We have 8 crystals that contain aluminium. We want one with a density of states near the Fermi level of 0.53 states/eV per atom, give or take 0.03 states/eV per atom. Each candidate is calculated in turn with PBEsol in VASP.

Earlier calculations give the mean nearest-neighbour distance of each candidate. The table lists these values.

| candidate | structure | mean nearest-neighbour distance (Å) |
|---|---|---|
| AlGa3Sb2P2 | P3m1 | 2.456 |
| AlNiCuRh | Pmm2 | 2.529 |
| AlIn2BAs4 | P3m1 | 2.389 |
| AlGa3SbN3 | P3m1 | 2.027 |
| ScAl | Fd-3m | 2.910 |
| AlNi2Cu4Pt | R-3m | 2.458 |
| Al4NiCu3 | P4/mmm | 2.523 |
| AlSbP2F2 | P2/m | 2.049 |

For crystals that contain aluminium, mean nearest-neighbour distance and density of states near the Fermi level tend to rise together. A larger mean nearest-neighbour distance mostly means a higher density of states near the Fermi level. This trend steers the search. First candidate: AlNiCuRh, with a density of states near the Fermi level of 0.85 states/eV per atom. We are above the target. We pick a crystal with a smaller mean nearest-neighbour distance. That is AlIn2BAs4, with 2.389 Å, and it gives 0.07 states/eV per atom. Drawing a straight line through the last two results gives about 2.472 Å for the mean nearest-neighbour distance. Of those left, AlNi2Cu4Pt (2.458 Å) is nearest: 0.51 states/eV per atom. This is the crystal we wanted. No further candidates are needed.